Among 9 crystals that contain nitrogen, the aim is to find one with a density of 2.1 g/cm³, within 0.4 g/cm³, by calculating the density with PBE+rVV10L in VASP 6.6.1 for one candidate after another.

The table below lists the mean atomic mass, already known, for each candidate.

```
candidate  structure  mean atomic mass (u)
YGaInN3         P3m1                  52.6
ZrN        rock salt                  52.6
Ca3BN3        P4/mmm                  24.7
Hf2CrN3        P-3m1                  75.2
TaN        NiAs type                  97.5
B2PN           P-6m2                  16.7
Sn3N4          I-43d                  58.9
BN              Fmm2                  12.4
AlBAsN           R3m                  31.7
```

The choice is guided by earlier results for crystals that contain nitrogen: in these, a higher mean atomic mass mostly comes with a higher density.

First comes Ca3BN3, with a density of 2.8 g/cm³. With the result above the target, B2PN is chosen for its lower mean atomic mass of 16.7 u. It gives 2.2 g/cm³. The crystal thus meets the target within the tolerance, and the search ended.